# Finding the biaxial strain in the (0001) plane that gives Si3GeO8 (R-3) a target volume per atom

The target is a volume per atom of 7.99 Å³ for Si3GeO8 (R-3), with a tolerance of 0.02 Å³. We vary the biaxial strain in the (0001) plane and compute each setting with CHGNet 0.3.0 in the chgnet package. We restrict the calculations to the settings -1.5, 0, +1.5 and +3 %, since the setup admits no others.

We begin with a run at +3 %. It gives 8.12 Å³. So far the value is too high. We know that stretching a crystal usually gives it more volume. The next run therefore uses +1.5 % and returns 8.00 Å³. This lies within the tolerance, and the search ends after two runs.